The target is a density of 4.291 g/cm³ for NbSbP2Cl2 (P-6m2), with an accepted deviation of 0.010 g/cm³. The required pressure is found from a series of PBE+D3(BJ) calculations in VASP. Runs are possible at the following settings only: 0, 0.5, 1 and 2 GPa.

Starting at 1 GPa, the first result is 4.186 g/cm³. The next setting is 2 GPa, since the value so far is too low and pressure raises the density. The run with 2 GPa returns 4.289 g/cm³. Since 4.289 g/cm³, obtained at 2 GPa, is within the accepted tolerance, 2 GPa is taken as the result of the search.